Which of these 9 crystals of space group Pc has a density of 7.559 g/cm³, within 0.100 g/cm³? We find out by calculating density for one candidate after another with SevenNet-l3i5 in SevenNet.

We already have the mean atomic mass for every candidate, listed below.

| candidate | mean atomic mass (u) |
|---|---|
| Mg2SiGeN4 | 25.7 |
| ZrTiO4 | 33.8 |
| Os2P2NCl | 82.0 |
| Nb2AsP | 72.9 |
| HfSiO4 | 45.1 |
| AlGa2BAs2N2 | 44.4 |
| TiWO4 | 49.3 |
| HfVSe4 | 90.9 |
| HfGeO4 | 52.5 |

Here's a helpful pattern: among crystals of space group Pc, the mean atomic mass and the density tend to rise together. A higher mean atomic mass mostly means a higher density.

We begin with Os2P2NCl and get a density of 9.406 g/cm³. The value being too high, the search turns to HfGeO4, which has a lower mean atomic mass (52.5 u). Its calculated value is 8.130 g/cm³. A straight line through the last two results puts the target at a mean atomic mass of about 39.3 u. The closest remaining candidate is AlGa2BAs2N2, at 44.4 u, and it gives 4.920 g/cm³. The linear estimate from the last two results says mean atomic mass should be about 51.1 u. We take TiWO4, with 49.3 u, the closest left, and get 7.547 g/cm³. That matches the target of 7.559 g/cm³ within the tolerance, so this crystal is the one we wanted.